How the share of O replaced by F sets the film height of SnO (sheet)

Using MACE with MACE-MPA-0, we search for the share of O replaced by F at which the film height of SnO (sheet) equals 2.37 Å to within 0.01 Å. The settings open to us are limited to 0, 5.56, 12.5 and 25 %, so only these can be considered.

We begin at 5.56 %, which gives 2.42 Å.

We are too high so far, but one point alone does not show the direction. A run at 25 % gives 2.50 Å.

The direction was wrong, so we go to the other side, to 0 %. There the value is 2.36 Å.

With this, the target of 2.37 Å is met within the tolerance, and we stop.